I ask at which strain along [100] under uniaxial stress the volume per atom of Mg2Zn2Si4P3N5 (P1) reaches 13.949 Å³, within 0.010 Å³, and answer this with PBE calculations in the unnamed code. Only the settings -2, -1, 0, +1 and +2 % could be computed, so the answer has to be chosen from among them.

I begin at 0 %, where I find 13.857 Å³. At this point my result was too low. It is known that stretching a crystal usually gives it more volume, so the next setting I chose was +2 %, and it yielded 13.991 Å³.

The last two runs, joined by a straight line, put the target at roughly +1.4 %. At +1 %, the nearest available setting, I find 13.922 Å³. Neither +1 % nor +2 % reaches 13.949 Å³ within the tolerance, although these neighbouring settings enclose it. I therefore report +1 %, whose result of 13.922 Å³ is the closest. From a linear interpolation between the two results, the target would be met at about +1.4 %.

The following table collects these runs in the order I made them.

```
strain (%)  volume per atom (Å³)
0                         13.857
2                         13.991
1                         13.922
```